CdPbTeSe (R3m): locating a target volume per atom as a function of pressure

The pressure required for the volume per atom of CdPbTeSe (R3m) to reach 28.0 Å³, within a tolerance of 0.2 Å³, is located by a series of MACE-MPA-0 runs in MACE. Only the settings 0, 2, 4 and 8 GPa were accessible to the calculations.

The search is started at 0 GPa, where 29.4 Å³ is obtained.
2 GPa was tried next, because the value so far was too high and pressure lowers the volume per atom. It gave 28.1 Å³.
The result falls within the tolerance, and the search was terminated at this point.